The task is to find the biaxial strain in the (001) plane that brings the in-plane stress of BeO (P4_2/mnm) to -2.0 GPa, within 0.4 GPa. Each run is a PBEsol calculation in VASP. Runs are available only at -1, -0.5, +0.5 and +1 %.

At +1 %, the first run yields 4.0 GPa.

At this point the value is too high. A known fact helps here: more stretching needs more tensile stress. It points the search toward -0.5 %. The value for -0.5 % is -2.0 GPa.

This meets the target within the tolerance. The search took two runs.